Goal: find the biaxial strain in the (10-10) plane at which GaN (wurtzite) has a static permittivity of 10.7, within 0.1. We use PBEsol calculations in VASP. The data set covers 0, +1, +2 and +3 % and no other settings.

We start at +3 %. This gives 11.3. At the end setting of the first run, the value was too high. So the search can only move one way. +2 % comes next, with a result of 11.0. By a straight line through the last two points, the target lies at about +1.0 %. Nearest setting: +1 %. Result: 10.7. The result is within the tolerance, so no further run is needed.

Each run described above appears in the table below, in order.

```
strain (%)  static relative permittivity
3                                   11.3
2                                   11.0
1                                   10.7
```